## Finding a crystal with the wanted c-axis lattice thermal conductivity at 300 K among crystals of space group R3m that contain selenium

The goal is a c-axis lattice thermal conductivity at 300 K of 2.02 W/(m K), within 0.50 W/(m K), among 8 crystals of space group R3m that contain selenium. We calculate candidates one by one with PET-OMat-S+D3(BJ) in UPET. The known mean atomic mass of every candidate appears in the following table.

```
candidate  mean atomic mass (u)
WTeSe                     130.1
MoTeSe                    100.8
Zn3CdSeS3                  60.5
Zn3BeSeS3                  47.5
InSe                       96.9
WSe2                      113.9
MgZn3SeS3                  49.4
Zn3HgSeS3                  71.5
```

Among crystals of space group R3m that contain selenium, a higher mean atomic mass mostly goes with a lower c-axis lattice thermal conductivity at 300 K, according to earlier results. This guides which candidate we try. Our first calculation, for MgZn3SeS3, yields 14.83 W/(m K). We need a lower result, so we take WSe2, with a higher mean atomic mass of 113.9 u. The calculation gives 2.32 W/(m K). That makes this crystal the one we want, and we stop here.